## Finding the biaxial strain in the (0001) plane that gives Te (P3_121) a target band gap

Goal: a band gap of 0.305 eV for Te (P3_121), within 0.020 eV, by varying the biaxial strain in the (0001) plane. All runs use WC in FLEUR. All calculations use structures relaxed earlier with PBE. Calculations can be run at -2, 0, +1 and +2 % and at no other settings.

A first run at 0 % yields 0.148 eV.

The value is too low. With only one run the direction is unknown, so the next run probes +1 % and gives 0.224 eV.

Drawing a straight line through the last two runs puts the target at about +2.1 %. The run at +2 %, nearest to it, gives 0.302 eV.

This meets the target 0.305 eV within the tolerance. The search ends here, after three runs.